## Screening crystals that contain manganese by minimum direct gap

This search uses PBE in CP2K to calculate the minimum direct gap of 8 crystals that contain manganese, one at a time, until one comes to 0.8 eV within 0.1 eV. The geometries come from an earlier relaxation with r2SCAN. Each candidate's mean atomic mass is already available. Here they are.

| candidate | mean atomic mass (u) |
|---|---|
| SrMnSbF (P4/nmm) | 70.83 |
| MnGeO3 (R-3) | 35.11 |
| LaMnSbO (P4/nmm) | 82.90 |
| TiMnO3 (R-3) | 30.16 |
| MnAl2O4 (spinel) | 24.70 |
| ZrMnO3 (R-3) | 38.83 |
| MnCO3 (R-3c) | 22.99 |
| MnSnO3 (R-3) | 44.33 |

For crystals that contain manganese, earlier data suggest the mean atomic mass and the minimum direct gap mostly move in opposite directions: a higher mean atomic mass usually means a smaller minimum direct gap. This steers the search. The search opens with MnCO3, and the result is 2.6 eV. Above target. Next is SrMnSbF, chosen for its higher mean atomic mass (70.83 u), and it gives 0.8 eV. That is a match, which ends the search after two runs.